The biaxial strain in the (100) plane is varied for HfPdSe4 (P2/m). The aim is a volume per atom of 22.984 Å³, with a tolerance of 0.070 Å³. CP2K computes each run with rev-vdW-DF2. The search is limited to the settings -3, -1.5, 0, +1.5 and +3 %.

The first run is at +3 %. It gives 23.951 Å³. The value so far is too high. We know that stretching a crystal usually gives it more volume. The next setting is therefore 0 %. It gives 23.405 Å³.

A linear estimate puts the target at about −2.3 %. The closest setting we can use is −3 %. This yields 22.841 Å³. The target lies between the results at −3 % and 0 %. So the next run is at −1.5 %, between them. It gives 23.167 Å³. The search ends without a match. Neighbouring settings −3 % and −1.5 % bracket the target 22.984 Å³. Both results lie outside the tolerance. Setting −3 % comes closest, with 22.841 Å³. Interpolating between the two gives about −2.3 %.

Each run described above appears once in the next table. The rows follow the order of the calculations.

| strain (%) | volume per atom (Å³) |
|---|---|
| 3 | 23.951 |
| 0 | 23.405 |
| −3 | 22.841 |
| −1.5 | 23.167 |